Calculations with TASK in GPAW 26.7.0 are used to find the pressure that brings the band gap of ScPbPBr2 (P-6m2) to 1.35 eV within 0.03 eV. Prior to these calculations, all structures were relaxed with r2SCAN+rVV10. Only the following settings can be evaluated: 0, 1.5, 3 and 4.5 GPa.

The starting point is 1.5 GPa. The result there is 1.52 eV. With the value too high and only one run available, the correct direction is unknown. A run at 3 GPa gives 1.35 eV. The result is close enough to the target, and the search stops after two runs.